Determination of the share of Na replaced by K at which Na3SbS4 (I-43m) attains a target density

For Na3SbS4 (I-43m), the share of Na replaced by K giving a density of 2.816 g/cm³, with a tolerance of 0.020 g/cm³, was searched for. The calculations were carried out at the SevenNet-l3i5 level using SevenNet 0.13.0. Only the settings 0, 33.3, 66.7 and 100 % can be used for the runs.

At 100 %, a value of 2.496 g/cm³ was obtained in the first run.

A value below the target was obtained in the first run, which used a setting at one end of the range. The search is therefore continued on the one remaining side, with 33.3 %. The result is 2.673 g/cm³.

The target was approached but not reached. The setting was therefore advanced to 0 %, which gave 2.810 g/cm³.

The target of 2.816 g/cm³ is thus met within the tolerance, and the search is ended after three runs.